## The Debye temperature of crystals that contain tin and the search for a target value

Among 9 crystals that contain tin, a crystal with a Debye temperature of 563 K is sought, with a tolerance of 20 K. Each candidate is calculated in turn, using PBEsol in VASP.

The mean atomic mass of each candidate is already known and listed below.

| candidate | structure | mean atomic mass (u) |
|---|---|---|
| Hf4Ni4Ge3Sn | P-43m | 107.11 |
| Si11Sn | P-4m2 | 35.64 |
| SnO2 | Pbca | 50.24 |
| MgSnO3 | cubic perovskite | 38.20 |
| Mg8SiSn3 | Pm-3m | 48.22 |
| CdSn2Cl6 | P-31m | 62.50 |
| Si3SnC2 | P321 | 37.83 |
| CsRbSnCl6 | F-43m | 61.09 |
| Mg4ZnSnO6 | P-3m1 | 31.44 |

The choice of candidates rests on earlier results for crystals that contain tin. In these, the Debye temperature is mostly lower where the mean atomic mass is higher.

The first candidate, Mg8SiSn3, gives 340 K. Since the result is too low, Mg4ZnSnO6 is chosen next for its lower mean atomic mass of 31.44 u. It yields 569 K. This value is within the tolerance. The search thus ends after two runs with this crystal.